Here is the search for a minimum optical phonon frequency of 80.9 cm⁻¹, within 4.0 cm⁻¹, among 14 crystals of space group P-4m2. The minimum optical phonon frequency was calculated for one candidate at a time, with PBE+D3(BJ) in GPAW 26.7.0.

Earlier calculations already give us the volume per atom for every candidate, listed here:

| candidate | volume per atom (Å³) |
|---|---|
| Al2SbP | 24.3 |
| ZnHgI4 | 37.9 |
| GaAlP2 | 20.5 |
| CdHgI2Br2 | 36.7 |
| CdHgCl4 | 26.0 |
| CdHgI4 | 40.4 |
| Al3InSb2As2 | 27.1 |
| Zn2SeS | 20.9 |
| LiAlI4 | 33.2 |
| GaAlSb2 | 28.9 |
| MgHgI4 | 39.9 |
| InCuSe2 | 24.4 |
| InBN2 | 10.0 |
| GaAlAs2 | 23.0 |

I chose candidates with one trend in mind: in earlier results for crystals of space group P-4m2, those with a larger volume per atom tend to have a lower minimum optical phonon frequency.

1. For InCuSe2, the first candidate, the minimum optical phonon frequency came out as 46.6 cm⁻¹.
2. Being below the target, this pointed towards a smaller volume per atom, so I took GaAlP2 next, with a volume per atom of 20.5 Å³, and got 116.4 cm⁻¹.
3. Going by a straight line through the last two results, the target should lie at a volume per atom near 22.5 Å³. I chose GaAlAs2 (23.0 Å³), the closest of those not yet tried, and got 80.7 cm⁻¹.

This crystal fits the target, so no further candidates needed checking.